## Searching crystals of space group Cc that contain oxygen for a given minimum direct gap

There are 14 candidates, all crystals of space group Cc that contain oxygen. The goal is a minimum direct gap of 3.595 eV, with a tolerance of 0.100 eV. Calculations use PBE in Quantum ESPRESSO 7.5, one crystal at a time.

Known values of the volume per atom, from earlier calculations, are as follows:

```
candidate  volume per atom (Å³)
InP3O9                    13.85
NbAsO5                    12.62
YAlO3                     15.09
HfGeN2O                   17.59
TiRuO3                    10.40
SiO2                      15.71
AlGaO3                    13.22
AlInO3                    15.41
Ti2N2O                    10.64
HfWO5                     12.76
SiGeO4                    16.07
NbBiO5                    13.35
SiGeN2O                   13.17
GeCO4                     12.73
```

The choice is guided by earlier results for crystals of space group Cc that contain oxygen. There, a larger volume per atom usually means a larger minimum direct gap.

The opening candidate, YAlO3, yields 3.785 eV. Too high. InP3O9, with a smaller volume per atom of 13.85 Å³, comes next. It yields 4.402 eV. Against expectation, InP3O9 moved the result away from the target. The volume per atom does not explain everything. As the result was above the target, the next candidate needed a smaller volume per atom. GeCO4, with 12.73 Å³, gave 3.615 eV. GeCO4 meets the target with 3.615 eV. The search took three runs.